The task is to find the biaxial strain in the (0001) plane at which YAl3Ga2N6 (P3m1) has a density of 5.76 g/cm³, to within 0.02 g/cm³. Calculations with PBEsol, performed in the unnamed plane-wave code, provide the answer. Only the settings -3.6, -2.4, -1.2 and 0 % can be used in the calculations.

At 0 %, the calculation yields 5.64 g/cm³.

Because the current value is too low and stretching a crystal usually lowers its density, the setting is moved accordingly. The run at -1.2 % gives 5.76 g/cm³.

With this value the target of 5.76 g/cm³ is met within the tolerance, and the search is finished.